I want to find the shear strain between [001] and [110] at which LaAlO3 (cubic perovskite) has a minimum optical phonon frequency of 138.81 cm⁻¹, within 1.00 cm⁻¹. For this I use PBEsol in VASP 6.6.1. The runs I have available cover 0, +1.12, +2.25 and +3.38 % and nothing in between.

Starting at +1.12 %, I find 144.64 cm⁻¹. The result lies above the target, and a second run is needed to find the direction. At +3.38 % it comes out at 131.55 cm⁻¹.

The linear estimate from the last two runs is about +2.1 %. The nearest setting I can use is +2.25 %, and there I obtain 138.15 cm⁻¹. That meets the target 138.81 cm⁻¹ within the tolerance, and I stop.

I collect every run from the steps above in the following table, in the order in which they were made.

| strain (%) | min. optical phonon at Γ (cm⁻¹) |
|---|---|
| 1.12 | 144.64 |
| 3.38 | 131.55 |
| 2.25 | 138.15 |